Candidates among tin-doped crystals that contain nitrogen for a wanted maximum gap near the Fermi level

Here is how I searched 12 tin-doped crystals that contain nitrogen for a maximum gap near the Fermi level of 2.53 eV, within 0.08 eV. The runs used PBEsol in VASP, one candidate at a time. Here is the change in volume per atom of each candidate from earlier calculations.

```
candidate,crystal structure,defect,change in volume (%)
Sc2InN3,Amm2,"Sn-doped, cell of 24 atoms",0.1
YScInN3,P3m1,"Sn-doped, cell of 24 atoms",1.1
GaAl3N4,P-42m,"Sn-doped, −3% biaxial strain in the (001) plane, cell of 32 atoms",1.4
ScAl2N3,Immm,"Sn-doped, cell of 30 atoms",2.7
Al5Ga3N8,Pm,"Sn-doped, cell of 32 atoms",3.4
ScAl2InN4,I-4,"Sn-doped, −1% biaxial strain in the (001) plane, cell of 32 atoms",0.5
ScAlGaN3,I4mm,"Sn-doped, −2% biaxial strain in the (001) plane, cell of 30 atoms",3.5
GaAlN2,Pmc2_1,"Sn-doped, cell of 32 atoms",2.9
Al3Ga2P4N,Cm,"Sn-doped, cell of 30 atoms",1.5
ScAl3In2N6,P3m1,"Sn-doped, cell of 36 atoms",0.0
Sc3InN4,I4/mmm,"Sn-doped, cell of 32 atoms",-0.4
Sc2AlInN4,P2/m,"Sn-doped, cell of 32 atoms",2.0
```

Earlier results for tin-doped crystals that contain nitrogen show that those with a larger change in volume per atom mostly have a larger maximum gap near the Fermi level. I used that to pick the next candidate.

I started with Sn-doped ScAl3In2N6, which gave 0.71 eV. Too low. Next was Sn-doped ScAl2N3, with a larger change in volume per atom of 2.7 %. The result was 1.50 eV. The value was too low, so the next candidate needed a larger change in volume per atom. Sn-doped Al5Ga3N8 has 3.4 %. Its result was 2.52 eV. This one fits, so I stopped here.